We have 16 crystals with the fluorite structure to choose from. We want one with a shear modulus of 98 GPa, give or take 4 GPa. Each candidate is calculated in turn with PET-OMAD-S in UPET. We already know the volume per atom of each candidate from earlier calculations:

```
candidate	volume per atom (Å³)
LuH2	10.23
ZrO2	10.81
NiSi2	13.08
BaH2	20.23
IrSn2	21.21
SrH2	16.14
CdF2	13.05
PtSi2	15.86
SrF2	15.90
HfO2	10.58
PdSi2	15.87
SrCl2	27.47
SiPb2	28.37
AuSn2	24.82
NiGe2	15.16
CoSi2	12.50
```

Earlier results give us a rule of thumb for crystals with the fluorite structure. When the volume per atom is larger, the shear modulus is mostly lower. This guides which candidate we try.

Our first calculation is for SrH2. It gives 22 GPa. That is too low. So next we pick a crystal with a smaller volume per atom: LuH2, at 10.23 Å³. It gives 98 GPa. So the search ends here, after two runs. This is the crystal we wanted.